## Finding the thickness of a film with (11-20) faces at which GaN (wurtzite) reaches a given mean nearest-neighbour distance

We seek the thickness of a film with (11-20) faces at which GaN (wurtzite) has a mean nearest-neighbour distance of 1.871 Å, to within 0.002 Å. The mean nearest-neighbour distance is calculated with PBEsol using the unnamed plane-wave code. Consider only 4.8, 8, 11.1 and 14.3 Å, since runs at any other setting are not possible here.

The run at 14.3 Å returns 1.913 Å.

The first value is too high, and it was obtained at an end of the range. Only one direction is left. Setting 8 Å gives 1.895 Å.

The last step went the right way but not far enough. The next run is at 4.8 Å, further on, and gives 1.871 Å.

The result is within the tolerance of the target value, so no further run is needed. The search took three runs.